Here we search 12 crystals that contain arsenic for one with a band gap of 0.6 eV, accepting a deviation of 0.1 eV. The calculations, made one candidate at a time, use HSE06 in VASP. The crystal structures used here had previously been relaxed with PBE. Before we begin, we collect the known values of mean atomic mass for all candidates in a table.

```
candidate,structure,mean atomic mass (u)
BAs,zinc blende,43
Al4As3P,Pmm2,45
Ca2Ag2SbAs,Pmm2,82
AlBAs2,R3m,47
Zn2HgAsP,P4mm,87
Ga2InAs3,I-4m2,80
Al2In2AsP3,Amm2,56
K4Li2AsP,Amm2,35
Li2Zn2AsP,R3m,42
Ga5SbAsPN2,Cm,60
AlGaInAs3,Imm2,73
RuOsAs4,P2/m,98
```

Earlier results for crystals that contain arsenic show that those with a higher mean atomic mass mostly have a smaller band gap. We use this trend to guide our choice.

We begin with Zn2HgAsP. Its band gap comes out as 0.0 eV. The result falls short of the target. Following the rule of thumb, we move to a lower mean atomic mass and calculate AlGaInAs3, whose mean atomic mass is 73 u. The result is 1.1 eV. A straight line through the last two results places the target at a mean atomic mass of about 79 u. Of the remaining candidates, Ga2InAs3 comes nearest, with 80 u, and it gives 0.6 eV. This crystal meets the target within the tolerance, which concludes the search.